# Search among crystals that contain indium for a wanted bulk modulus

Among 10 crystals that contain indium, we looked for a crystal with a bulk modulus of 74 GPa, within 4 GPa. Each candidate was calculated separately with MACE-MPA-0 in MACE.

Earlier calculations had given the formation energy for every candidate. The values were as follows.

| candidate | structure | formation energy (eV/atom) |
|---|---|---|
| In4SbAs3 | P-43m | −0.2004 |
| Al3In2As3P2 | Cm | −0.4077 |
| Eu3In4Pd4 | I-43m | −0.5996 |
| AlInS3 | R32 | −0.7344 |
| In3SbN2 | Imm2 | 0.1434 |
| Ga3InO6 | R3 | −1.9018 |
| Sc2AlInN4 | P3m1 | −1.1212 |
| LiInS2 | R-3m | −0.8880 |
| ScAl2InO6 | Cm | −2.7835 |
| Ga2In2Sb3N | R3m | 0.0527 |

The choice of the next candidate followed earlier results for crystals that contain indium, in which a higher formation energy was mostly accompanied by a lower bulk modulus. We started with Ga3InO6, which gave 178 GPa. The result was above the target, and we moved to a higher formation energy with Ga2In2Sb3N (0.0527 eV/atom), which gave 50 GPa. A straight line through the last two results put the target at a formation energy of about −0.3138 eV/atom. Of the candidates left, Al3In2As3P2 came nearest, at −0.4077 eV/atom, and it gave 75 GPa. With this result close enough to 74 GPa, the search among the crystals was complete.